### Looking among crystals that contain antimony for a given volume per atom

Aim: find which of 13 crystals that contain antimony reaches a volume per atom of 25.7 Å³, give or take 0.5 Å³. Method PBE+D3, program CP2K 2026.2, one crystal at a time. The candidates with their known mean atomic mass:

```
candidate      structure  mean atomic mass (u)
GaIn4Sb3As2           Cm                   104
Al2GaInSb2AsP         Cm                    73
AlGaInSb3             Cm                    96
Al4SbAs3            Amm2                    57
Cs3Sb           P6_3/mmc                   130
In2Ag4SnSb          Pmm2                   113
LiAg2Sb          Heusler                    86
GaAlSb2              R3m                    85
AlBSbAs              R3m                    59
InBiSb6Te12           Pm                   129
Sb2Se3              Pnnm                    96
Ga6InSb5As2          R3m                    92
Al2In4Sb3P3         P3m1                    81
```

Among crystals that contain antimony, a higher mean atomic mass has mostly gone with a larger volume per atom in earlier results, so I let the mean atomic mass guide my choice. For GaAlSb2, the first candidate, the volume per atom is 29.8 Å³. The result is too high. Next is Al2GaInSb2AsP, with a mean atomic mass of 73 u, which is lower. It gives 27.0 Å³. A straight line through the last two results puts the target at a mean atomic mass of about 67 u. Of the candidates left, AlBSbAs is nearest (59 u), and it gives 21.0 Å³. No match found. I made three runs in total. The data so far and the search rule suggest the crystal should have a mean atomic mass from 59 u to 73 u, but every candidate left untried falls outside that range. The closest was Al2GaInSb2AsP (27.0 Å³).